Using MACE-MPA-0 in MACE, runs on Ti7CoCu8 (Pmm2) are made at several values of strain along [001] under uniaxial stress until the uniaxial stress comes to 2.342 GPa, within 0.300 GPa. Only the settings -3, -1.5, +1.5 and +3 % were available for the calculations.

A first calculation was made at −1.5 %. It gave −1.631 GPa. Given that more stretching needs more tensile stress, a value that is too low indicates on which side the next setting should lie. Accordingly, +3 % was chosen and gave 2.243 GPa. This result falls within the accepted tolerance around the target of 2.342 GPa. No further setting was tested.